This section determines, by calculation with SevenNet-l3i5+D3(BJ) in SevenNet, the share of Ga replaced by Al that gives YGa2InO6 (R3) a lattice parameter c of 13.664 Å to within 0.020 Å. At settings other than 0, 25, 50, 75 and 100 %, no runs could be done.

Starting at 0 %, one obtains 14.123 Å. At the outermost setting the first result exceeds the target. The remaining candidates all lie on one side of it, so 50 % follows, with the result 13.770 Å. A straight line fitted through the two latest points meets the target near 65 %. The closest setting available, 75 %, yields 13.719 Å. The last step went in the right direction but not far enough. The next run is at 100 %, further along, and gives 13.660 Å. This lies within the tolerance, and the search ends after four runs.